Biaxial strain in the (0001) plane and the maximum zone-centre phonon frequency without LO shift of GaS (R-3m)

The search described here concerns the biaxial strain in the (0001) plane at which the maximum zone-centre phonon frequency without LO shift of GaS (R-3m) attains 364.35 cm⁻¹, allowing a deviation of 2.00 cm⁻¹. It relies on calculations with PBE+D3(BJ), run in the unnamed code. Only the settings -2.4, -1.2, 0, +1.2 and +2.4 % are accessible to calculation.

At 0 %, the first run produces a value of 357.33 cm⁻¹. The value falls short of the target, but one run gives no indication of the direction to take. A second run at -2.4 % gives 372.53 cm⁻¹. Drawing a straight line through the two most recent runs gives an estimate of about -1.1 %. Of the available settings, -1.2 % lies nearest, and the run there gives 364.95 cm⁻¹. The result is therefore close enough to the target of 364.35 cm⁻¹, and the search ends after three runs.